The target is a minimum direct gap of 1.66 eV, within 0.06 eV. There are 12 crystals that contain selenium to choose from. Candidates are calculated one by one, using PBE+D3 in GPAW. The geometries were not relaxed in this step. They had been relaxed with PBEsol before. The mean atomic mass is already available for all candidates. The table gives it.

```
candidate           mean atomic mass (u)
Zn2TeSe (P3m1)                        84
MgZnSe2 (R3m)                         62
SiGeSnSe6 (P2)                        77
Zn3Hg3SeS5 (P3m1)                     86
Zn4SeS3 (P3m1)                        55
Ag3AsSe3 (R3c)                        91
CdSe (zinc blende)                    96
Zn4SeS3 (Pm)                          55
Zn3CdSeS3 (R3m)                       60
MgSe (zinc blende)                    52
Zn2TeSe (R3m)                         84
SiSnSe4 (C2)                          77
```

Earlier results for crystals that contain selenium show a trend. Those with a higher mean atomic mass mostly have a smaller minimum direct gap. This guides the choice. First comes MgSe. Its result is 2.56 eV. The result is above the target. A crystal with a higher mean atomic mass is needed. SiGeSnSe6 has a mean atomic mass of 77 u, and it gives 0.37 eV. A linear estimate from the last two results gives a mean atomic mass of about 62 u. MgZnSe2 is nearest among those left. Its mean atomic mass is 62 u, and it gives 1.67 eV. The value lies within the tolerance. The crystal we wanted has been found.